**Matching a required volume per atom within a set of crystals that contain aluminium**

Using the unnamed code at the PBEsol level, I search 11 crystals that contain aluminium for a volume per atom of 11.45 Å³, with a tolerance of 0.40 Å³, calculating one candidate at a time. Below, the candidates are listed with their mean atomic mass, which is already known.

| candidate | structure | mean atomic mass (u) |
|---|---|---|
| Zr5Al4 | P6_3/mcm | 62.7 |
| ScAl7N8 | P3m1 | 21.6 |
| ScAl3N4 | P-43m | 22.7 |
| Sc3Al | P4mm | 40.5 |
| AlCu3 | P6_3/mmc | 54.4 |
| Y2AlN3 | Cmc2_1 | 41.1 |
| Ti2Al | P-3m1 | 40.9 |
| GaAlAs2 | Pc | 61.6 |
| AlN | rock salt | 20.5 |
| AlPt3 | I4/mcm | 153.1 |
| Al2O5 | C2/m | 19.1 |

Among crystals that contain aluminium, a higher mean atomic mass has mostly gone with a larger volume per atom in earlier results, and I rely on this to choose among the candidates.

Sc3Al is calculated first and gives 20.93 Å³. Since the value is too high, the next candidate should have a lower mean atomic mass. I take Al2O5 (19.1 u), which yields 11.36 Å³. I therefore take this crystal as the one I was looking for, since its result meets the target within the tolerance. In total I made two runs.